Among 12 crystals that contain nitrogen, which one has a band gap equal to 4.104 eV, to within 0.100 eV? We answer this by calculating the band gap of candidates in turn, using vdW-DF3-opt1 in Quantum ESPRESSO 7.5. The known mean atomic masses of the candidates are these.

```
candidate,mean atomic mass (u)
GaN (rock salt),41.87
BaPbNCl (Pmm2),98.50
GaInAsN (Pmc2_1),68.37
InN (wurtzite),64.41
MgZrN2 (P3m1),35.89
MgScNO (P4/mmm),24.82
Mg2AsN3 (Cmc2_1),27.59
GaN (P4_2/mnm),41.87
Al2PN (P3m1),24.74
GaN (NiAs type),41.87
ZnAlNO (Pmc2_1),30.59
BN (P6_3/mmc),12.41
```

We are guided by earlier results for crystals that contain nitrogen: within this group, a higher mean atomic mass mostly goes with a smaller band gap.

We begin with Al2PN, and its band gap is found to be 0.000 eV.

The target has not been reached, and so the next choice is BN, with a lower mean atomic mass (12.41 u). This gives 4.160 eV.

So this is the crystal we were seeking, and no further candidates need be examined.